Which of 9 crystals that contain cadmium has a mean nearest-neighbour distance of 1.5881 Å, within 0.0400 Å? The mean nearest-neighbour distance is calculated for one candidate at a time with PBEsol+D3(BJ) in SIESTA 5.4.2. The mean atomic mass of each candidate is already known and is listed below.

\begin{tabular}{lr}
\hline
candidate & mean atomic mass (u) \\
\hline
Mg2ZnCdO4 (Cm) & 36.3 \\
NaCdHBr2 (Pmmm) & 59.2 \\
MgCdTe2 (P3m1) & 98.0 \\
CdSnO2 (P2\_1/m) & 65.8 \\
Cd4Te3Se (Cm) & 113.9 \\
MgCdS2O8 (Amm2) & 27.4 \\
HgCdTe2 (P3m1) & 142.1 \\
ZnCdTe2 (P-4m2) & 108.2 \\
CsCdCO3F (P-6m2) & 46.3 \\
\hline
\end{tabular}

The selection is guided by a trend seen in earlier results for crystals that contain cadmium: those with a higher mean atomic mass tend to have a larger mean nearest-neighbour distance.

Calculation begins with MgCdTe2, which gives 2.7717 Å.

The result is too high, so a crystal with a lower mean atomic mass is taken next: MgCdS2O8, with a mean atomic mass of 27.4 u. It gives 1.6075 Å.

With this result inside the tolerance, the crystal is identified and the search stops.